# Searching crystals of space group I-4m2 that contain phosphorus for a target elastic constant C33

The aim is to find, among 15 crystals of space group I-4m2 that contain phosphorus, a crystal whose elastic constant C33 is 91.3 GPa within 4.0 GPa. We use PET-OMAD-S in UPET and calculate one candidate at a time. Here are the formation energies of the candidates, from calculations done before.

| candidate | formation energy (eV/atom) |
|---|---|
| AlIn2AsP2 | -0.2989 |
| Al5SbAs2P2 | -0.3946 |
| AlIn2P3 | -0.3130 |
| In2BSb2P | 0.1826 |
| B3PN2 | -0.6302 |
| Al2InP3 | -0.4354 |
| AlGa2AsP2 | -0.4208 |
| AlGa2SbP2 | -0.3147 |
| Al2GaP2N | -0.6050 |
| AlGa4P5 | -0.4345 |
| Al2GaP3 | -0.5111 |
| Al5AsP4 | -0.5383 |
| Ga2BP3 | -0.2381 |
| Al3PN2 | -0.9587 |
| GaIn2AsP2 | -0.2362 |

Among crystals of space group I-4m2 that contain phosphorus, a higher formation energy has in earlier results mostly gone with a lower elastic constant C33, and we use this to pick the next candidate.

For Al2GaP3, the first candidate, the elastic constant C33 is 120.4 GPa. The result is above the target. Next is Al2InP3, with a higher formation energy of -0.4354 eV/atom, which gives 107.2 GPa. Linear estimation from the last two results points to a formation energy of about -0.3442 eV/atom. Next is AlGa2SbP2, closest at -0.3147 eV/atom, giving 99.3 GPa. A linear estimate from the last two results places the target near a formation energy of -0.1925 eV/atom. The closest remaining candidate is GaIn2AsP2, with -0.2362 eV/atom. It gives 94.3 GPa. So this is the crystal that matches the target of 91.3 GPa, and the search ends.